Our task is to find, among 12 crystals that contain arsenic, a crystal whose band gap equals 6.70 eV within 0.08 eV. Calculations with PBE0 in the unnamed plane-wave code are carried out for one candidate at a time. Before these calculations, the structures were relaxed with a different method, PBEsol. The known values of the mean atomic mass for the candidates are given in the following table.

| candidate | structure | mean atomic mass (u) |
|---|---|---|
| GaInAs2 | P3m1 | 84 |
| Al2SbAs | R3m | 63 |
| AsH4F | P6_3mc | 16 |
| AlInAsP | Pm | 62 |
| Al7AsP6 | Cm | 32 |
| MgSiAs2 | I-42d | 51 |
| Nb2AsP | Pc | 73 |
| InAs | zinc blende | 95 |
| As2O3 | P-3m1 | 40 |
| Ga3In2As5 | I-4m2 | 81 |
| In2AsP | Pm | 84 |
| In7AsP6 | Cm | 76 |

The choice is guided by a tendency seen in earlier results for crystals that contain arsenic: a higher mean atomic mass mostly goes with a smaller band gap.

For In7AsP6, the first candidate, the band gap is found to be 1.89 eV. Since the value is too low, the next candidate should have a lower mean atomic mass. We choose AsH4F (16 u), which gives 6.73 eV. This meets the requirement, and the search is complete after two runs.